Sought is the one among 12 crystals of space group P3m1 whose formation energy equals −1.614 eV/atom within 0.050 eV/atom. Each candidate is calculated in turn with AM05 using SIESTA 5.4.2. Below, each candidate appears with its known mean atomic mass.

```
candidate	mean atomic mass (u)
Li3LaAsP	44.3
Ga3SbP2	65.5
Li3LaBiP	66.6
Ta3MoN2	111.1
Ti3Ta3Si2C4	65.9
CdCu3O4	45.9
YAlN2	36.0
Ga3As2P	65.0
MgCdO2	42.2
Zn3CdO4	46.6
AlGaSbAs	73.3
ScAlN2	25.0
```

In earlier results for crystals of space group P3m1, those with a higher mean atomic mass were mostly the ones with a higher formation energy. This is used to pick the next candidate. First comes Li3LaBiP, whose formation energy comes out as −0.832 eV/atom. Too high. Moving to a lower mean atomic mass, the next choice is YAlN2 (36.0 u), which yields −1.415 eV/atom. Linear estimate from the last two results: a mean atomic mass of about 25.6 u. Nearest among those left is ScAlN2 with 25.0 u. Its result is −1.610 eV/atom. With this crystal found, the search is complete after three runs.